At which pressure does the change in volume per atom of LaC2 (I4/mmm) come to −6.40 %, to within 0.30 %? Calculations with PBEsol in VASP are used to find out. Settings other than 2.5, 5, 7.5 and 10 GPa cannot be run.

The first run, at 10 GPa, gives −8.04 %. Run 1 was made at an extreme setting. Its result falls short of the target, which leaves the settings on one side as the only candidates. 5 GPa follows and yields −4.46 %. A linear estimate from the last two points puts the target near 7.7 GPa. The run at 7.5 GPa, the closest available setting, gives −6.34 %. This meets the target of −6.40 % within the tolerance, and the search stops here.